# Density among crystals that contain lithium

The search looked for a density of 1.8 g/cm³, within 0.2 g/cm³, among 9 crystals that contain lithium. Each candidate was calculated in turn in GPAW at the r2SCAN level.

The candidates are listed below with their known mean atomic mass.

```
candidate     structure  mean atomic mass (u)
Ba2Li2CS          P-6m2                    55
LiAg2            P6/mmm                    74
Li2SiN2          I4/mmm                    14
K4Li2AsP           Amm2                    35
Li6SeC            P-6m2                    17
LiGa2Pt         Heusler                    85
LiGaGe     half-Heusler                    50
Li2PdSb           F-43m                    61
NaLi3Br4          Pm-3m                    45
```

The choice of candidates followed earlier results for crystals that contain lithium, in which a higher mean atomic mass mostly came with a higher density. The first candidate was LiGaGe, whose density came out as 4.7 g/cm³. The result was too high, so a crystal with a lower mean atomic mass was taken next: Li6SeC, whose mean atomic mass is 17 u. It gave 2.1 g/cm³. A candidate with a lower mean atomic mass was needed because the result was too high. Li2SiN2, with 14 u, gave 1.7 g/cm³. The search ended here, since this was the crystal that had been sought.